The task is to find, among 14 films with (100) faces, a crystal whose ionisation energy lies within 0.200 eV of 4.540 eV. Candidates are calculated one after the other with PBEsol in VASP.

Values of the mean nearest-neighbour distance for all candidates come from earlier calculations and are shown here.

| candidate | crystal structure | film | mean nearest-neighbour distance (Å) |
|---|---|---|---|
| AlGa2Sb3(100) | Imm2 | 4.3 Å | 2.61 |
| SnO2(100) | P4_2/mnm | 7.2 Å | 2.03 |
| AlGa2AsP2(100) | I-4m2 | 5.9 Å | 2.36 |
| LaCuTeO(100) | P4/nmm | 6.2 Å | 2.40 |
| Sc3Al2N5(100) | C2/m | 13.3 Å | 2.01 |
| Ga3As2P(100) | I-4m2 | 7.9 Å | 2.39 |
| ZnSiN2(100) | Pna2_1 | 13.1 Å | 1.77 |
| In5SbAs2P2(100) | I-4m2 | 8.6 Å | 2.59 |
| Ga3Sb2As(100) | I-4m2 | 10.6 Å | 2.54 |
| CsCSN(100) | Pnma | 4.0 Å | 1.76 |
| In5AsP2N2(100) | I-4m2 | 5.9 Å | 2.31 |
| YScInN3(100) | C2/m | 14.7 Å | 2.20 |
| Ga3InO6(100) | – | 12 Å, In at the surface | 1.88 |
| MgCdF4(100) | Cmmm | 13.9 Å | 2.03 |

Since earlier results for films with (100) faces show that those with a larger mean nearest-neighbour distance mostly have a lower ionisation energy, the mean nearest-neighbour distance of each candidate offered a guide to where its ionisation energy would lie.

Starting with LaCuTeO(100), the calculation gives 3.080 eV.

The result lies below the target. The next candidate therefore has a smaller mean nearest-neighbour distance: SnO2(100), at 2.03 Å, which gives 7.999 eV.

The last two results, joined by a straight line, point to a mean nearest-neighbour distance of about 2.29 Å. Running In5AsP2N2(100) (2.31 Å), the nearest remaining, gives 4.740 eV.

The crystal therefore meets the condition, and no further candidates need to be checked.